**Finding a target Young's modulus in crystals of space group I-42d that contain selenium**

Among 13 crystals of space group I-42d that contain selenium, we look for a Young's modulus of 118 GPa within 2 GPa. Candidates are run one after another, with r2SCAN in VASP.

For each candidate, the volume per atom is known from earlier calculations:

```
candidate  volume per atom (Å³)
AlCuSe2                   21.60
Cd2SeS                    27.12
GeSe2                     28.17
GaAgSe2                   24.86
Be2TeSe                   19.85
Ga2SiSe                   23.16
InAgSe2                   28.07
Ga2GeSe                   23.77
InCuSe2                   24.58
Mg2TeSe                   29.71
Cd2TeSe                   31.94
GaCuSe2                   21.84
SiSe2                     26.41
```

Among crystals of space group I-42d that contain selenium, volume per atom and Young's modulus mostly move in opposite directions: a larger volume per atom tends to mean a lower Young's modulus. This guides our choice.

For Ga2SiSe, the first candidate, the Young's modulus is 96 GPa. That falls short. A smaller volume per atom should help, so we take AlCuSe2 with 21.60 Å³. It yields 82 GPa. For AlCuSe2, the value moved away from the target. The volume per atom does not explain everything, so we keep searching. Since the result is too low, the next candidate has a smaller volume per atom: Be2TeSe, at 19.85 Å³, giving 118 GPa. That is the crystal we were after. The search ends.